The problem is to find which of 8 films that contain aluminium has an electron affinity of 3.13 eV, within 0.05 eV. The electron affinity is calculated with PBEsol in VASP 6.6.1, for one candidate at a time. The geometries were not optimized anew: they had been relaxed beforehand with r2SCAN.

Earlier work has established the band gap of all candidates. The values are as follows.

| candidate | crystal structure | film | band gap (eV) |
|---|---|---|---|
| Al2GaInN4(100) | I-4 | 11.3 Å | 0.46 |
| Al2B3As5(100) | C2 | 16.5 Å | 0.92 |
| AlGa2In2Sb5(11-20) | R3m | 4.5 Å | 1.11 |
| Al2GaAs3(010) | Imm2 | 12.2 Å | 0.97 |
| Y2ScAlO6(11-20) | P-6m2 | 7.1 Å | 3.21 |
| Al6SbAs3P2(010) | Cm | 6.1 Å | 0.88 |
| AlBPN(11-20) | P3m1 | 7.9 Å | 1.70 |
| Al2PN(100) | P-4m2 | 16.0 Å | 0.61 |

Among films that contain aluminium, a larger band gap has mostly gone together with a smaller electron affinity in earlier results. We use this tendency to choose among the candidates.

Starting with AlGa2In2Sb5(11-20), we obtain 3.83 eV. This is too high, so a crystal with a larger band gap is taken next: AlBPN(11-20), with a band gap of 1.70 eV. It gives 3.53 eV. The value lies above the target, which points to a crystal with a larger band gap. For Y2ScAlO6(11-20), with 3.21 eV, the result is 1.91 eV. With these results in hand, the search ends without a match. Taken together with the rule that guided the search, the evidence places the wanted crystal's band gap between 1.70 eV and 3.21 eV, yet none of the untried candidates falls in that interval. The closest value found was that of AlBPN(11-20), at 3.53 eV.